### Selection of a crystal from crystals that contain silicon by its bulk modulus

Sought: a crystal among 15 crystals that contain silicon whose bulk modulus is 134.45 GPa, within 6.00 GPa. The bulk modulus is obtained with PBE in CP2K 2026.2, for one candidate at a time. Earlier calculations provide the formation energy of every candidate. The values are shown below.

| candidate | formation energy (eV/atom) |
|---|---|
| SiPb3 (R3m) | 0.3800 |
| WSiGe (Cmmm) | −0.0801 |
| Si3GeSn4 (Cm) | 0.1506 |
| TiPdSi2 (Pmn2_1) | −0.4875 |
| Pd2Si (antifluorite) | −0.5840 |
| GaAgSi (half-Heusler) | 0.1779 |
| SiGe (Pmma) | 0.0190 |
| HfTi2TaSi4Ge4 (C222) | −0.4077 |
| SiSn3C4 (P-43m) | 0.6663 |
| TiSi2C3 (I-4m2) | −0.1351 |
| Si3Ge4Pb (P-43m) | 0.1583 |
| FeSi2 (fluorite) | −0.1937 |
| Si2Ge5C (P-42m) | 0.3312 |
| Si5GeSn2 (Pm) | 0.1190 |
| HfNiSi (half-Heusler) | −0.8188 |

The choice was guided by earlier results for crystals that contain silicon, in which the bulk modulus is mostly lower where the formation energy is higher.

The search begins with TiPdSi2, which gives 142.75 GPa. A crystal with a higher formation energy is required, as the last value is too high. HfTi2TaSi4Ge4, whose formation energy is −0.4077 eV/atom, yields 131.60 GPa. The target 134.45 GPa is thereby met, so this crystal was taken as the one looked for.